# Finding the pressure that gives Ga3AlN4 (P3m1) a chosen density

The aim here is to find the pressure that gives Ga3AlN4 (P3m1) a density of 5.928 g/cm³, within 0.020 g/cm³. All runs use PET-MAD-S 1.6, in UPET. The calculations cover only the settings 0, 5, 10 and 20 GPa.

A first run is made at 5 GPa. The result is 5.582 g/cm³. The next run uses 20 GPa and gives 5.940 g/cm³. This choice follows from the last result, which was too low, and from the fact that pressure raises the density.

This lies close enough to the target of 5.928 g/cm³. The search stops after two runs. Between the runs, an interpolation gives 19.50 GPa as the setting for exactly 5.928 g/cm³.